Calculations with GPAW at the PBEsol level are used to find the thickness of a film with (001) faces at which CaSO4 (Cmcm) has an electron affinity of 1.92 eV ± 0.02 eV. The data set contains runs at 3.5, 7, 10.5 and 14 Å and at no other settings.

Run 1: 14 Å, result 1.58 eV.

The search started at an end of the setting range. That run gave a value below the target, so the remaining candidates all lie on one side of it. 7 Å is next and gives 1.67 eV.

The previous step was too small. Going further, to 3.5 Å, gives 1.93 eV.

This is within the tolerance, and the search ends.